The aim was to find which of 12 crystals that contain nickel had a volume per atom of 24.7 Å³, within 0.2 Å³. The volume per atom was calculated with PBE in VASP for one candidate at a time.

For all candidates, the mean atomic mass was available beforehand. The values are listed below.

| candidate | mean atomic mass (u) |
|---|---|
| TbNi9Ge4 (I4/mcm) | 69.83 |
| NbNiAsP (Pnma) | 64.37 |
| Cd6Ni16Ge7 (Fm-3m) | 73.17 |
| NiSb3 (Im-3) | 105.99 |
| Er4Ni13B4 (Cmmm) | 70.25 |
| MnFeNi (Cm) | 56.49 |
| Ni2PdSi4Ge (Pm) | 51.10 |
| TmGa2Ni3 (P6/mmm) | 80.74 |
| Mn3CoNi4 (Cmmm) | 57.31 |
| La2Ni12As7 (P-6) | 71.74 |
| Ni2PbAs2H2O10 (C2/m) | 37.44 |
| Ni7Cu (Fm-3m) | 59.30 |

For crystals that contain nickel, previous results indicated that the mean atomic mass and the volume per atom mostly rose together, those with a higher mean atomic mass having a larger volume per atom. This informed the selection. The first calculation, for Ni2PbAs2H2O10, yielded 11.6 Å³. Being too low, the result led to the choice of NiSb3, a crystal with a higher mean atomic mass of 105.99 u, which yielded 24.7 Å³. This result identified the crystal that had been sought, after two runs.